Candidates: 9 crystals of space group P4/mmm that contain chlorine. Wanted: a maximum zone-centre phonon frequency without LO shift of 125.0 cm⁻¹, allowing 8.0 cm⁻¹. Each is calculated in turn with PET-MAD-S 1.6 in UPET. Mean nearest-neighbour distance for each candidate, from earlier calculations:

```
candidate  mean nearest-neighbour distance (Å)
NaAgCl2                                 2.7937
In2BrCl                                 3.3482
Tl2BrCl                                 3.3766
Cs5ICl4                                 3.5292
K5ICl4                                  3.2099
Na4BN2Cl                                2.0691
ScP2S4Cl                                2.3853
Rb5ICl4                                 3.3558
CsKClF                                  2.9886
```

Past results for crystals of space group P4/mmm that contain chlorine: where the mean nearest-neighbour distance is larger, the maximum zone-centre phonon frequency without LO shift is mostly lower. Choosing candidates on that basis.

1. For Rb5ICl4, taken first, the calculated maximum zone-centre phonon frequency without LO shift is 167.2 cm⁻¹.
2. Too high, so next a crystal with a larger mean nearest-neighbour distance: Tl2BrCl (mean nearest-neighbour distance 3.3766 Å), which gives 125.8 cm⁻¹.

Match found: this is the crystal that was looked for. Search closed.